# Finding the biaxial strain in the (0001) plane at which TiB2 (P6/mmm) reaches a target basal-plane phonon-limited resistivity at 300 K

For TiB2 (P6/mmm), we look for the biaxial strain in the (0001) plane that brings the basal-plane phonon-limited resistivity at 300 K to 6.43 μΩ cm, within 0.10 μΩ cm. The runs are done with r2SCAN in the unnamed plane-wave code. Runs can only be done at -1, 0, +1 and +2 %. Nothing in between is available.

The search begins at +2 %, with a result of 7.51 μΩ cm. With the first run at an extreme setting giving too high a value, there was only one way to go, and 0 % was run next, giving 6.40 μΩ cm. The target of 6.43 μΩ cm is met within the tolerance, and the search finishes after two runs. For exactly 6.43 μΩ cm, interpolation between the runs suggests about +0.05 %.